# Finding the shear strain between [0001] and [1-100] that gives CdS (wurtzite) a chosen band gap

The task is to find the shear strain between [0001] and [1-100] at which the band gap of CdS (wurtzite) reaches 1.04 eV, within 0.01 eV. We answer this with PBEsol calculations in the unnamed plane-wave code. Calculations are available only at the following settings: 0, +2.25, +4.5 and +6.75 %.

The search begins with a run at 0 %, which gives 1.09 eV. The first run used the setting at one end of the available range, and its result was too high. That leaves only the settings on one side, so the workflow moves on to +4.5 %, which gives 1.03 eV. The result is within the tolerance, which ends the search.